**Selecting films that contain germanium by their ionisation energy**

We sought the crystal among 10 films that contain germanium whose ionisation energy is 7.3 eV, within 0.1 eV. The ionisation energy was calculated for one candidate at a time with r2SCAN+D3(BJ) in the unnamed code. Previous calculations give the band gap of all candidates. They are summarised in the table that follows.

\begin{tabular}{lrrr}
\hline
candidate & crystal structure & film & band gap (eV) \\
\hline
Zn2GeSnAs4(100) & I-4 & 8.6 Å & 0.293 \\
Ag2GeTeS2(010) & Imm2 & 5.9 Å & 0.705 \\
ThGeO4(110) & I4\_1/amd & 12.8 Å & 4.183 \\
Ga2SiGeO7(010) & Cm & 8.1 Å & 2.919 \\
ZnGeO3(10-11) & R-3 & 16.5 Å & 2.475 \\
SiGeSnN4(010) & P2\_1/m & 7.8 Å & 0.480 \\
MgGeN2(11-20) & P3m1 & 6.5 Å & 1.470 \\
GeO2(10-11) & P3\_121 & 13.8 Å & 1.112 \\
Ag2HgGeSe4(100) & I-42m & 11.8 Å & 1.013 \\
SiGeO4(010) & Cmmm & 15.3 Å & 3.123 \\
\hline
\end{tabular}

Earlier results for films that contain germanium show that those with a larger band gap mostly have a higher ionisation energy. This trend guides the choice of candidates.

Ag2GeTeS2(010) was calculated first and gave an ionisation energy of 5.1 eV. To raise the result, the next candidate needed a larger band gap. SiGeO4(010), with 3.123 eV, gave 8.0 eV. A straight line through the last two results puts the target at a band gap of about 2.539 eV. Of the remaining candidates, ZnGeO3(10-11) comes nearest, at 2.475 eV, and it gave 7.3 eV. It is therefore the crystal that was looked for. The search required three runs.